Target minimum direct gap for BaTiO3 (cubic perovskite): search over isotropic strain

We search for the isotropic strain that brings the minimum direct gap of BaTiO3 (cubic perovskite) to 1.92 eV, allowing 0.01 eV, using PBE in the unnamed code. We can run the calculation at -3, -2.4, -1.8, -1.2, -0.6 and 0 %, but not at any other setting.

We start at 0 % and obtain 1.90 eV.

Run one was made at the edge of the available settings. Its value was too low, which leaves settings on one side only. Setting -1.2 % comes next and gives 1.94 eV.

A linear estimate from the last two runs puts the target near -0.60 %. We run at -0.6 %, the closest available setting, and obtain 1.92 eV.

That meets the target of 1.92 eV within the tolerance. The search ends after three runs.